# Matching a wanted formation energy within a set of crystals that contain tantalum

Which of 8 crystals that contain tantalum has a formation energy of -0.78 eV/atom, within 0.05 eV/atom? We calculate the formation energy one candidate at a time with PBE in VASP.

The mean atomic masses of all candidates are available beforehand and listed here:

```
candidate            mean atomic mass (u)
Ta3NbN4 (P3m1)                      86.47
Ta3Se2S2 (Cm)                      109.27
TaRe2Mo (P2/m)                     162.33
ZrTaNbN3 (C2/m)                     67.85
Ta2Nb3CN4 (P3m1)                    70.87
Na2TaBiO6 (P4/mmm)                  53.19
TaNbAs2O10 (Pmc2_1)                 41.69
TaNbSb2O10 (P1)                     48.38
```

Earlier results for crystals that contain tantalum show that those with a higher mean atomic mass mostly have a higher formation energy. We use this to guide the choice.

The first candidate is TaNbAs2O10, with a formation energy of -2.00 eV/atom.

The result is below the target, which points to a crystal with a higher mean atomic mass. For Ta3NbN4, with a mean atomic mass of 86.47 u, the value obtained is -0.78 eV/atom.

The value is within the tolerance, so the search ends with this crystal after two runs.